Calculations with PBEsol, carried out in GPAW, were used to determine the strain along [001] under uniaxial stress at which the volume per atom of BiP6 (C2/m) equals 18.510 Å³ within 0.009 Å³. Results exist for the settings 0, +0.5, +1 and +1.5 % only. Intermediate settings were not computed.

The first run, at 0 %, gives 18.378 Å³. As stretching a crystal usually gives it more volume, and the value obtained so far was too low, the search continued with +1 %. The result was 18.504 Å³. This is within the tolerance, and the search ends here.